For InP (zinc blende), find the share of In replaced by Al that gives a mean nearest-neighbour distance of 2.4215 Å, to within 0.0100 Å. You compute each setting with PBE+D4 in VASP 6.6.1. For this task, you pick your runs from 0, 25, 50, 75 and 100 % and from nothing else.

The search begins at 25 %, which gives 2.4414 Å. Too high, and with only one point you cannot tell the direction. The next run, at 0 %, gives 2.5505 Å. The value moved away from the target. You switch to 75 % on the other side and get 2.3882 Å. The last two runs, joined by a straight line, suggest about 60 %. The closest available choice is 50 %, and it yields 2.4154 Å. That meets the target within the tolerance. The search ends here, after four runs.

All runs from the steps above appear in the next table, in the order in which they were made.

| share replaced (%) | mean nearest-neighbour distance (Å) |
|---|---|
| 25 | 2.4414 |
| 0 | 2.5505 |
| 75 | 2.3882 |
| 50 | 2.4154 |